### A worked search through crystals that contain vanadium for a given mean nearest-neighbour distance

The task is to find which of 14 crystals that contain vanadium has a mean nearest-neighbour distance of 1.936 Å, within 0.040 Å. For this, the mean nearest-neighbour distance of one candidate after another is calculated with PBEsol, using the unnamed plane-wave code.

The following table lists the mean atomic mass of each candidate, which is already known.

| candidate | mean atomic mass (u) |
|---|---|
| V2CdO6 (C2/m) | 34 |
| ZrVN2 (P-3m1) | 43 |
| V2CN (R-3m) | 32 |
| NbVN2 (P-6) | 43 |
| LuVIn (Fmm2) | 114 |
| Zr2V2ReW (C2/m) | 109 |
| Ta2NbVN4 (Pmm2) | 70 |
| SrVSb2 (I4/mmm) | 96 |
| ScVMo2 (P2/m) | 72 |
| VIrO4 (Cmmm) | 51 |
| VMo3N4 (P-3m1) | 49 |
| TaV2CN2 (P3m1) | 54 |
| V2CoRuGe2 (Pmn2_1) | 68 |
| NbVIr2O8 (Pmmm) | 55 |

In earlier results for crystals that contain vanadium, crystals with a higher mean atomic mass mostly showed a larger mean nearest-neighbour distance. Candidates are therefore picked with this trend in mind. The calculation is first made for Zr2V2ReW, giving 2.747 Å. This result is too high, so a crystal with a lower mean atomic mass is chosen next: VIrO4, whose mean atomic mass is 51 u. It gives 1.920 Å. This result lies within the tolerance, and the search among the crystals is stopped here after two runs.